Among 10 crystals that contain indium, the search looks for one whose band gap comes to 1.4 eV, give or take 0.1 eV, calculating candidates one by one with rSCAN in GPAW. The crystal structures used here had previously been brought to equilibrium with PBEsol.

For every candidate, the mean atomic mass is known in advance and given in the following table.

```
candidate          mean atomic mass (u)
InNiSb2 (P-4m2)                     104
AlGaIn4N6 (Pm)                       53
Ga3InP4 (P-4m2)                      56
GaInAsP (R3m)                        73
In2WB2 (Imm2)                        87
K2InAgCl6 (Fm-3m)                    51
AlIn2As2P (Pm)                       73
Al3Ga2InP6 (Cm)                      43
InAuSb2 (P-4m2)                     139
GaIn3SbP3 (Pmm2)                     79
```

Past results for crystals that contain indium suggest that a higher mean atomic mass mostly comes with a smaller band gap. The search leans on that tendency when picking candidates.

1. The first candidate is InAuSb2, and its band gap comes out at 0.0 eV.
2. That is too low, so the next candidate should have a lower mean atomic mass: In2WB2, with 87 u. It gives 0.0 eV.
3. Since the value is below the target, the search moves to a crystal with a lower mean atomic mass, namely K2InAgCl6 (51 u), which gives 1.4 eV.

This is within the tolerance of the target value, so this crystal is the answer.